Out of 10 crystals of four elements, we want the one with a bulk modulus of 155.13 GPa, within 6.00 GPa. Calculations use RPBE in SIESTA and treat one candidate at a time. Previous calculations have already given the mean nearest-neighbour distance of all candidates, summarised below.

```
candidate           mean nearest-neighbour distance (Å)
ZnCd2Te2S (P3m1)                                 2.7064
Cs2TaNbO6 (P4/mmm)                               2.2545
Cs6TeSF2 (Fm-3m)                                 3.2165
Y2ScAlN4 (P2/m)                                  2.2798
MgHgTeSe (R3m)                                   2.7226
BeCdSeS (P3m1)                                   2.3433
Y2ScInN4 (P2/m)                                  2.3748
CsRbPtCl6 (F-43m)                                2.6753
Rb2CdHgF6 (Fm-3m)                                2.4701
AlGaInP3 (P3m1)                                  2.4324
```

In earlier work on crystals of four elements, crystals with a larger mean nearest-neighbour distance mostly had a lower bulk modulus. We rely on this trend, within crystals of four elements, to pick the next candidate.

1. We start with CsRbPtCl6 and obtain 12.45 GPa.
2. With the value too low, the next choice is Cs2TaNbO6, which has a smaller mean nearest-neighbour distance of 2.2545 Å and gives 151.02 GPa.

That makes it the crystal we set out to find.